**Adjustment of pressure to set the lattice parameter c of MnGeO3 (R3c)**

The aim was to find the pressure at which the lattice parameter c of MnGeO3 (R3c) reached 12.96 Å, within 0.02 Å. This was answered with PBEsol calculations in GPAW. Runs were possible only at the following settings: 0, 2.5, 5, 7.5 and 10 GPa.

A first run at 10 GPa gave 12.71 Å.

The next setting, 7.5 GPa, was chosen on the side indicated by the fact that pressure usually shortens the lattice parameters, as the value so far was too low. It gave 12.79 Å.

A straight line through the last two runs reached the target at about 2.2 GPa. The nearest setting available, 2.5 GPa, gave 12.95 Å.

The result fell within the tolerance, and no further runs were needed.